Target: a lattice parameter a of 4.8419 Å within 0.0500 Å. Candidates: 14 crystals of the Cu3Au type. Calculations: PBEsol, VASP, one at a time. Candidates and their known mean atomic mass:

| candidate | mean atomic mass (u) |
|---|---|
| InSn3 | 118 |
| YTl3 | 176 |
| CoIr3 | 159 |
| GaNi3 | 61 |
| GaRu3 | 93 |
| AuSn3 | 138 |
| TiFe3 | 54 |
| Cu3Pd | 74 |
| CdPb3 | 184 |
| TiCo3 | 56 |
| LiGa3 | 54 |
| TiIr3 | 156 |
| Ta3Ni | 150 |
| TiRh3 | 89 |

Among crystals of the Cu3Au type, a higher mean atomic mass has mostly gone with a larger lattice parameter a in earlier results. The choice of candidate follows this trend.

For TiRh3, the first candidate, the lattice parameter a is 3.7988 Å. Too low, so a crystal with a higher mean atomic mass is next: CdPb3, with mean atomic mass 184 u. It gives 4.8313 Å. This meets the target of 4.8419 Å, so the search ends with this crystal.